The aim of this part of the work was to locate the biaxial strain in the (111) plane for which the band gap of ZnS (zinc blende) equals 1.660 eV within a tolerance of 0.010 eV. The calculations were carried out with PBEsol in FLEUR MaX-R8.1. The structures entering the calculations were taken from an earlier relaxation with PBE. Since runs are possible only at -2, -1, 0, +1 and +2 %, the answer is restricted to these values.

At -1 %, the initial run gives 1.907 eV. As this exceeds the target and the direction of the dependence was not yet known, we made a second run at -2 % and obtained 1.915 eV.

The previous step took the value further from the target, and the next calculation was therefore made at +1 %, on the other side. It yields 1.769 eV. Because the value moved towards the target but fell short, we went on to +2 %, where the calculation yields 1.660 eV. The result is thus within the tolerance, and the search concluded after four runs in total.

The following table reports each of these runs in turn, following the order in which they were performed.

| strain (%) | band gap (eV) |
|---|---|
| -1 | 1.907 |
| -2 | 1.915 |
| 1 | 1.769 |
| 2 | 1.660 |